How to pick, from crystals of space group P4mm that contain copper, a crystal with a given maximum atomic spin moment

Here we search among 8 crystals of space group P4mm that contain copper for a crystal with a maximum atomic spin moment of 1.73 μB, give or take 0.06 μB. Each candidate is calculated separately with WC in FLEUR. The structures used here were not relaxed with the same method but had been relaxed beforehand with PBE. We can draw on earlier calculations here, since they give the density of states near the Fermi level of every candidate. The table that follows summarizes them.

```
candidate   DOS within 0.2 eV of the Fermi level (states/eV per atom)
CoNiCuPt                                                         1.02
Cd3CoCu3Ag                                                       0.56
TiAlNiCu                                                         0.84
TiCoCuPd                                                         0.46
TiCoCuPt                                                         0.45
TiCoCuRu                                                         1.11
TiCoNiCu                                                         0.46
Co3Ni4Cu3                                                        1.00
```

For crystals of space group P4mm that contain copper, earlier results suggest that a higher density of states near the Fermi level usually goes together with a larger maximum atomic spin moment. This gives us a useful hint about which candidate to try next. We begin with Cd3CoCu3Ag, whose maximum atomic spin moment comes out as 1.40 μB. The result is too low. Following our rule, we turn to Co3Ni4Cu3, which has a higher density of states near the Fermi level of 1.00 states/eV per atom, and obtain 1.73 μB. So this is the crystal we were looking for, with a result close enough to 1.73 μB. The search took two runs.